The question is which of 14 crystals that contain indium has a mean nearest-neighbour distance of 2.81 Å, within 0.04 Å. The mean nearest-neighbour distance is calculated for one candidate at a time with LDA in VASP.

The known values of mean atomic mass for all candidates are given in the following table.

<table>
<tr><th>candidate</th><th>mean atomic mass (u)</th></tr>
<tr><td>ScInCu2O4 (P-3m1)</td><td>44</td></tr>
<tr><td>In2Au (antifluorite)</td><td>142</td></tr>
<tr><td>Ga2In2Te3Se (Fmm2)</td><td>104</td></tr>
<tr><td>Al3In3Sb5P (P3m1)</td><td>89</td></tr>
<tr><td>AlGaIn2O6 (Cm)</td><td>42</td></tr>
<tr><td>In2PN (P3m1)</td><td>69</td></tr>
<tr><td>Li2Zn2InSb (R3m)</td><td>64</td></tr>
<tr><td>In2Se (Pn-3m)</td><td>103</td></tr>
<tr><td>GaIn5As3P3 (Pm)</td><td>80</td></tr>
<tr><td>AlIn3Sb3P (R3m)</td><td>96</td></tr>
<tr><td>GaIn2AsP2 (Imm2)</td><td>73</td></tr>
<tr><td>LiInO2 (P6_3/mmc)</td><td>38</td></tr>
<tr><td>In2TeSe (P-3m1)</td><td>109</td></tr>
<tr><td>ZnIn2Se2S2 (Cmm2)</td><td>74</td></tr>
</table>

The choice was guided by a trend seen in earlier results for crystals that contain indium: a higher mean atomic mass mostly comes with a larger mean nearest-neighbour distance. For GaIn5As3P3, taken as the first candidate, 2.50 Å is obtained. To bring the result up, In2TeSe was tried, having a higher mean atomic mass of 109 u. It gives 2.71 Å. Too low a value is obtained, so the search moves to a higher mean atomic mass. In2Au, at 142 u, gives 2.80 Å. This crystal is thus the one that was sought, found after three runs.